The question is at which biaxial strain in the (111) plane the mean nearest-neighbour distance of Ni3Si (Cu3Au type) reaches 2.4724 Å, within 0.0004 Å. Calculations with PBE in SIESTA answer it. The set of accessible settings is limited to 0, +1.2, +2.4 and +3.6 %.

At 0 %, the first run gives 2.4788 Å. The first run used a setting at one end of the range. Its result was too high. Only settings on one side now remain. The next run uses +1.2 %. It gives 2.4746 Å. The last step went the right way but not far enough. The next run is at +2.4 %, further on. It gives 2.4724 Å. The condition is fulfilled. No further runs are needed.